The ionisation energy of films with (010) faces: finding a match to a target

With PBE in SIESTA 5.4.2, the ionisation energy of 10 films with (010) faces is calculated in turn to find one within 0.100 eV of 3.703 eV. The crystal structures come from an earlier relaxation with r2SCAN. The table lists the band gap of each candidate from earlier calculations.

```
candidate       crystal structure             film  band gap (eV)
HfSnO4(010)                P2_1/c            9.6 Å          2.447
InCuSeS(010)                   Cc            8.0 Å          0.886
Ba2TaBiO6(010)               C2/m            9.1 Å          0.963
YSc2In2N5(010)               Imm2            9.2 Å          1.025
SiSn(010)                    Imm2  3.7 Å, H-capped          1.764
Cd2HgSeS2(010)                 Cm            6.2 Å          1.606
HfSiO4(010)                  Cmmm            6.6 Å          2.071
AlGaO3(010)                    Cc           11.2 Å          3.103
Ca2PbO4(010)                 Pbam            9.7 Å          1.701
BaSnS2(010)                P2_1/c           18.7 Å          1.915
```

Among films with (010) faces, a larger band gap mostly goes with a higher ionisation energy, according to earlier results. The search uses this.

The first result, for Ca2PbO4(010), is 4.840 eV. This is more than the target, which points toward a smaller band gap. YSc2In2N5(010), with 1.025 eV, gives 3.715 eV. The search therefore ends here with the crystal sought.